The question here is at which strain along [0001] under uniaxial stress the density of GaIn2AsN2 (P3m1) reaches 6.11 g/cm³, within 0.01 g/cm³. We answer it with calculations using PBE+D3 in CP2K 2026.2. Calculations are available only at the following settings: -2, -1, +1 and +2 %.

Starting at +2 %, we obtain 6.06 g/cm³. We know that stretching a crystal usually lowers its density. With the value too low, the next run uses -1 % and gives 6.15 g/cm³.

The last two runs, joined by a straight line, point to about +0.3 %. The nearest available setting is +1 %. It gives 6.09 g/cm³. The search ends without a match. Between -1 % and +1 % the result crosses 6.11 g/cm³, yet both miss the tolerance. +1 % comes closest, giving 6.09 g/cm³. By linear interpolation, the target would be reached near +0.3 %.